Using r2SCAN in VASP 6.6.1, we searched for the strain along [001] under uniaxial stress at which the transverse strain of Si3SnO8 (P2/m) came to -0.21 %, within 0.05 %. Runs were possible only at the settings -1.5, -0.75, +0.75 and +1.5 %, so the calculations were limited to these values.

The first setting tried was -1.5 %, and the result was 0.50 %. At this point the value was too high. From physics, a crystal that is stretched in one direction usually shrinks across it. Following this, +0.75 % was run next and gave -0.24 %. This result was close enough to the target of -0.21 %, and the search was stopped after two runs. By interpolating between the runs, I estimated that exactly -0.21 % would be reached at about +0.659 %.